**Matching a desired band gap within crystals of space group P6_3mc**

This study searches 8 crystals of space group P6_3mc for a band gap of 1.177 eV within 0.200 eV. Each candidate is evaluated in turn with HSE06 as implemented in the unnamed plane-wave code. Prior to these calculations, all structures were relaxed using PBEsol.

The table below lists the previously known mean atomic mass of each candidate.

```json
[
  {"candidate": "ZrSiC2", "mean atomic mass (u)": 35.83},
  {"candidate": "MnAg6O4", "mean atomic mass (u)": 69.65},
  {"candidate": "CaCdGeP2", "mean atomic mass (u)": 57.41},
  {"candidate": "Al2InN3", "mean atomic mass (u)": 35.13},
  {"candidate": "MnInCu4", "mean atomic mass (u)": 70.66},
  {"candidate": "ScAl2N3", "mean atomic mass (u)": 23.49},
  {"candidate": "Al2GaN3", "mean atomic mass (u)": 27.62},
  {"candidate": "Al2BN3", "mean atomic mass (u)": 17.80}
]
```

For crystals of space group P6_3mc, earlier data suggest that the band gap is mostly smaller where the mean atomic mass is higher, which is used to direct the search.

For the first candidate, Al2BN3, the calculated band gap is 5.590 eV.

Since the result lies above the target, the next candidate should have a higher mean atomic mass. The choice is CaCdGeP2 (57.41 u), giving 0.538 eV.

As this falls short of the target, a crystal with a lower mean atomic mass is chosen next: ZrSiC2, with 35.83 u, which gives 1.269 eV.

The result agrees with 1.177 eV within the tolerance, so this crystal is the one sought.